**Selecting from crystals that contain strontium by longitudinal speed of sound**

Problem: which of the 16 crystals that contain strontium has a longitudinal speed of sound of 5.48 km/s, to within 0.10 km/s? The longitudinal speed of sound is calculated with rigid-ion Morse in LAMMPS 22 Jul 2025, one candidate at a time. From earlier calculations, the volumes per atom of the candidates are as follows.

\begin{tabular}{lrr}
\hline
candidate & structure & volume per atom (Å³) \\
\hline
SrSc2TiO6 & R3 & 12.5 \\
SrSc2TiO6 & Imm2 & 12.5 \\
Sr3Al2O6 & I4/mmm & 13.1 \\
BaSr2Ti3O9 & Cmmm & 12.3 \\
Sr2CaTi2O7 & I4mm & 12.7 \\
Sr3ZrTi2O9 & P-3m1 & 12.8 \\
SrO & NiAs type & 17.2 \\
BaSrO2 & P-3m1 & 18.9 \\
Sr4CaO5 & I4/m & 16.3 \\
Ba3SrZr2O8 & Amm2 & 16.8 \\
BaSrZrSnO6 & P4/nmm & 14.2 \\
BaSrGe2O6 & P4/mmm & 11.6 \\
BaSr2Ti2SnO9 & P3m1 & 12.7 \\
SrGeO3 & cubic perovskite & 11.2 \\
SrO & zinc blende & 23.2 \\
BaSr2ZrTi2O9 & P-3m1 & 13.0 \\
\hline
\end{tabular}

In earlier results for crystals that contain strontium, the volume per atom and longitudinal speed of sound mostly move in opposite directions, a larger volume per atom going with a lower longitudinal speed of sound. This shapes the choice.

We begin with SrO (zinc blende), which gives 3.86 km/s. The result is too low, so a crystal with a smaller volume per atom comes next: SrO (NiAs type), with a volume per atom of 17.2 Å³. It gives 4.98 km/s. A linear estimate from the last two results gives a volume per atom of roughly 14.5 Å³. The closest remaining candidate is BaSrZrSnO6, at 14.2 Å³, which gives 6.94 km/s. Linearly, the target corresponds to a volume per atom of about 16.4 Å³. Among the remaining crystals, Sr4CaO5, with 16.3 Å³, is nearest. It gives 5.45 km/s. This is the crystal we were looking for, so the search ends here.